Search among crystals that contain zirconium for a given minimum direct gap

I am looking for a crystal among 10 crystals that contain zirconium whose minimum direct gap is 3.46 eV, give or take 0.10 eV. Each candidate is calculated separately with TASK in GPAW. I did not relax the structures in this step. They had been relaxed with PBEsol beforehand.

The table below gives the known mean atomic mass of each candidate.

```
candidate      structure  mean atomic mass (u)
ZrSe2           P4_2/nmc                  83.1
ZrHf2TiSe8         I-42m                  94.0
Ba2ZrTiO6          Fm-3m                  51.0
Ca2ZrTiO6          Fm-3m                  31.5
ZrCoBi      half-Heusler                 119.7
ZrZn2SiO6             R3                  34.6
ZrGeO4             I-4m2                  38.0
ZrNiSn      half-Heusler                  89.5
Sr2ZrTiO6          Fm-3m                  41.0
ZrCoP       half-Heusler                  60.4
```

Earlier results for crystals that contain zirconium show that those with a higher mean atomic mass mostly have a smaller minimum direct gap. This relation guides the choice among the candidates.

1. I began with ZrZn2SiO6. Its minimum direct gap comes out as 5.29 eV.
2. Above the target, so next comes ZrCoP, whose mean atomic mass is higher at 60.4 u. It gives 2.47 eV.
3. From the last two runs, a straight line reaches the target at a mean atomic mass of about 51.3 u. I took Ba2ZrTiO6 (51.0 u), the nearest one left, and got 3.28 eV.
4. A straight line through the last two points gives a target mean atomic mass of roughly 48.9 u. Among those left, Sr2ZrTiO6 is closest at 41.0 u, and its result is 3.45 eV.

The result meets the target value 3.46 eV, so this is the crystal I was looking for.